### Tuning the minimum direct gap of W2Te3Se (P3m1) through the biaxial strain in the (0001) plane

This section searches for the biaxial strain in the (0001) plane at which W2Te3Se (P3m1) has a minimum direct gap of 0.933 eV, within 0.010 eV. The runs use rev-vdW-DF2 in VASP. No values are stored for settings other than -2.4, -1.6, -0.8 and 0 %.

The first run, at 0 %, gives 0.848 eV. Starting from an end of the range produced a value that was too low, so all remaining candidates lie on one side. Next in line is -1.6 %, with a result of 1.034 eV. By a linear estimate from the last two runs, the target lies at about -0.73 %. Running at -0.8 %, the nearest available setting, gives 0.937 eV. That result is close enough to 0.933 eV, and the search stops after three runs.